Which of these 9 sulfur-doped crystals comes to a gap between filled and empty levels of 1.4 eV, within 0.1 eV? Each is calculated in turn with r2SCAN using the unnamed plane-wave code.

Previous calculations supply the following values of distance to the site's neighbours:

| candidate | crystal structure | defect | mean distance to neighbours (Å) |
|---|---|---|---|
| GeSb2Te4 | R3m | S-doped, cell of 28 atoms | 2.68 |
| GaAlAs2 | Pmn2_1 | S-doped, cell of 32 atoms | 2.47 |
| CdSnO3 | R-3 | S-doped, cell of 40 atoms | 2.43 |
| YSc3InN5 | R3m | S-doped, cell of 40 atoms | 2.45 |
| TaNbP2 | Imm2 | S-doped, cell of 36 atoms | 2.54 |
| Mg2GaCuSe4 | I-42m | S-doped, cell of 40 atoms | 2.39 |
| LiNbO3 | R-3 | S-doped, cell of 40 atoms | 2.40 |
| CaV2O6 | C2/m | S-doped, cell of 54 atoms | 2.06 |
| ScVO4 | I4_1/amd | S-doped, cell of 36 atoms | 2.04 |

Within sulfur-doped crystals, earlier results link a larger distance to the site's neighbours to a smaller gap between filled and empty levels in most cases. This points the search to the next candidate.

1. The calculation for S-doped GeSb2Te4, the first candidate, gives 0.3 eV.
2. To raise the result, we choose S-doped GaAlAs2, whose distance to the site's neighbours of 2.47 Å is smaller. The calculation gives 0.0 eV.
3. For S-doped GaAlAs2 the value went the wrong way, although the rule of thumb suggested otherwise. The distance to the site's neighbours alone does not decide the outcome. Since the value falls short of the target, S-doped Mg2GaCuSe4 follows, with a smaller distance to the site's neighbours of 2.39 Å. It yields 1.5 eV.

This crystal is therefore the one sought, and the search ends after three runs.